Among 17 crystals that contain indium, one with an elastic constant C13 of 95.2 GPa, within 3.0 GPa, was sought. Candidates were calculated one after another with PET-MAD-S 1.6 in UPET. For reference, the candidates' mean nearest-neighbour distances from earlier calculations were as follows.

```
candidate   structure  mean nearest-neighbour distance (Å)
AlIn6P7           R3m                               2.5110
Lu2GaInSe6      P-3m1                               2.7260
YSc2In3N6        P3m1                               2.3051
Al2InPN2         P3m1                               2.0435
ScInN2          P-3m1                               2.2708
CaLiInF6        P-31c                               2.0619
AlGaIn4N6        P3m1                               2.0310
YIn2N3          P-3m1                               2.3570
InAg5             R32                               2.9305
In5Sb4As        I-4m2                               2.7800
V3InCu3Pd        P4mm                               2.6157
AlIn2Sb2P        P3m1                               2.6457
BaInPt          P-6m2                               2.9954
Ti3In3Ir2       P-62m                               2.7639
GaInBiSb          R3m                               2.7710
YInN2          P4/nmm                               2.2782
In6SbAs3P2       P3m1                               2.6162
```

Earlier data on crystals that contain indium linked a larger mean nearest-neighbour distance with a lower elastic constant C13 in most cases. This relation, limited to crystals that contain indium, directed the search. The first candidate was In6SbAs3P2, with a calculated elastic constant C13 of 32.4 GPa. The result lay below the target. The next candidate, AlGaIn4N6, had a smaller mean nearest-neighbour distance (2.0310 Å) and gave 95.8 GPa. This was the crystal sought, and the search for 95.2 GPa ended after two runs.